Screening crystals of space group P3m1 for a set value of mean nearest-neighbour distance

Using PBE in VASP, we calculate the mean nearest-neighbour distance of 11 crystals of space group P3m1 one by one until one reaches 2.64 Å within 0.02 Å. For guidance, the table gives the mean atomic mass of every candidate, already known.

```json
[
  {"candidate": "CaTiSeO2", "mean atomic mass (u)": 39.78},
  {"candidate": "Ga3InSb4", "mean atomic mass (u)": 101.38},
  {"candidate": "ZrHfCrN3", "mean atomic mass (u)": 60.62},
  {"candidate": "ZrHf2BC2", "mean atomic mass (u)": 80.51},
  {"candidate": "Ga3SbN2", "mean atomic mass (u)": 59.82},
  {"candidate": "Nb3Mn8Al", "mean atomic mass (u)": 62.10},
  {"candidate": "Ti2WMoSe2S2", "mean atomic mass (u)": 74.70},
  {"candidate": "AlGaInP3", "mean atomic mass (u)": 50.74},
  {"candidate": "Cd3Hg3Te4Se2", "mean atomic mass (u)": 133.95},
  {"candidate": "Cd5HgSe4S2", "mean atomic mass (u)": 95.22},
  {"candidate": "In2Au3SnBi3", "mean atomic mass (u)": 174.02}
]
```

Earlier results for crystals of space group P3m1 show that those with a higher mean atomic mass mostly have a larger mean nearest-neighbour distance. This guides the choice.

The first calculation, for ZrHfCrN3, gives 2.18 Å.

This is too low, so next is a crystal with a higher mean atomic mass: Cd3Hg3Te4Se2, with 133.95 u. It gives 2.79 Å.

A straight line through the last two results puts the target at a mean atomic mass of about 115.92 u. Of the remaining candidates, Ga3InSb4 comes nearest (101.38 u) and gives 2.72 Å.

A straight line through the last two results meets the target at a mean atomic mass of about 64.16 u, so we calculate Nb3Mn8Al, the nearest remaining at 62.10 u, and get 2.47 Å.

Linear estimate from the last two results: mean atomic mass about 88.81 u. Nearest remaining: Cd5HgSe4S2, with 95.22 u, giving 2.63 Å.

This is the crystal that was looked for, and the search ends.